The question here is at which biaxial strain in the (001) plane the mean nearest-neighbour distance of NbCoSn (half-Heusler) comes to 2.561 Å, to within 0.002 Å. Calculations with PBEsol in VASP are used to find it. For this question, results are available only for -1.5, -0.75, 0, +0.75 and +1.5 %.

The first run, at 0 %, gives 2.551 Å. We know that stretching a crystal usually moves its atoms apart. With the current value too low, this points to +0.75 % as the next setting, and the run there gives 2.560 Å. The result is within the tolerance of the target value, so no further runs are needed. In total the search took two runs.